## Selecting one of the crystals of four elements by its effective hole mass

Out of 13 crystals of four elements we seek one whose effective hole mass is 1.08 mₑ to within 0.04 mₑ, computing the effective hole mass for one candidate at a time with LDA in CP2K 2026.2. Before the search starts, the band gap of the candidates is already available from earlier calculations. The values are collected here.

```
candidate     structure  band gap (eV)
AlGaB2N4           P3m1           3.57
Al2InAsP2         I-4m2           1.44
Mo2TeSeS2           R3m           0.34
ZrTiAl4O10         Amm2           3.16
Al2Ag2SeS3           C2           1.59
Al2GaInSb4           Cm           0.47
Al2GaIn2Sb5        Imm2           0.43
AlInTeSe             Pm           0.59
B4SbAsP2             Cm           0.63
ScFeSb2O6           R3m           0.83
Cd4Pb2Se3S3        P3m1           0.84
AlGaSbAs     I2_12_12_1           0.71
Ga3InSe3S          P3m1           0.48
```

The choice of candidates is guided by a trend seen in earlier results for crystals of four elements: where the band gap is larger, the effective hole mass is mostly larger as well. Starting with Ga3InSe3S, the calculated effective hole mass is 0.17 mₑ. The value is too low, so the search turns to a larger band gap: ZrTiAl4O10, at 3.16 eV, gives 1.07 mₑ. This crystal is the one that was looked for, so the search ends here.